Calculations with PET-OMat-S in UPET 0.3.1, one candidate at a time, should find which of 12 crystals of three elements has a Young's modulus of 91 GPa within 7 GPa. For each candidate, the volume per atom is already known from earlier calculations:

```
candidate,volume per atom (Å³)
Ni2CN (P4/mmm),8.399
ThBiTe (P4/nmm),31.535
La4Ga2N5 (C2/m),17.959
Sc4In3N7 (C2/m),12.178
NbMnAs2 (P-3m1),16.974
Al2NiCu (R3m),13.367
FeRuSi4 (R-3m),14.118
CdPbSe2 (R-3m),26.753
Li3NbS4 (P-43m),28.198
HfMoP2 (Imm2),16.153
CrCo2Si (Heusler),11.198
MgScAg2 (Heusler),19.311
```

To choose among the candidates, the search uses what earlier results show for crystals of three elements, namely that a larger volume per atom mostly comes with a lower Young's modulus. The first candidate, Sc4In3N7, gives 274 GPa. Too high, so we pick a crystal with a larger volume per atom, namely Li3NbS4 at 28.198 Å³. It yields 16 GPa. This is too low, so the next candidate has a smaller volume per atom: MgScAg2, with 19.311 Å³. It gives 63 GPa. A linear estimate from the last two results points to a volume per atom near 14.017 Å³. The closest remaining candidate is FeRuSi4 (14.118 Å³), which yields 107 GPa. Joining the last two results by a straight line, we expect the target at a volume per atom of about 16.006 Å³. HfMoP2, at 16.153 Å³, lies nearest and gives 223 GPa. With HfMoP2, the result departs from the target despite the rule of thumb, so the volume per atom alone does not settle it. A larger volume per atom should bring the value down, so we try La4Ga2N5 (17.959 Å³) and find 95 GPa. With this result, the search has found the crystal it needs.